For 12 crystals of space group P3m1, the minimum direct gap is computed candidate by candidate with PBE0 in VASP 6.6.1 until one reaches 2.6 eV within 0.2 eV. Crystal structures were relaxed beforehand with r2SCAN. The following table lists the known mean atomic mass of each candidate.

| candidate | mean atomic mass (u) |
|---|---|
| ZrSi2GeO8 | 29.0 |
| ScInN2 | 46.9 |
| TiSi2GeO8 | 25.4 |
| AlGa2InSb4 | 96.0 |
| GaInN2 | 53.1 |
| AlInAsP | 61.9 |
| AlB2PN2 | 17.9 |
| Ti2Si3C5 | 24.0 |
| Cd2HgTe3 | 134.7 |
| Pb4Te2SeS | 149.4 |
| AlB2SbP2 | 38.7 |
| InBN2 | 38.4 |

For crystals of space group P3m1, a smaller minimum direct gap is mostly found together with a higher mean atomic mass, according to earlier results. Candidates are chosen accordingly.

The first candidate, GaInN2, gives a minimum direct gap of 2.1 eV.

The result is too low. Next is a crystal with a lower mean atomic mass: AlB2SbP2, with 38.7 u. It gives 2.0 eV.

AlB2SbP2 departs from the assumed trend, so factors other than mean atomic mass also contribute. The search continues. To raise the result, Ti2Si3C5 is chosen for its lower mean atomic mass of 24.0 u. It gives 2.7 eV.

This crystal meets the criterion. The search ends after three runs.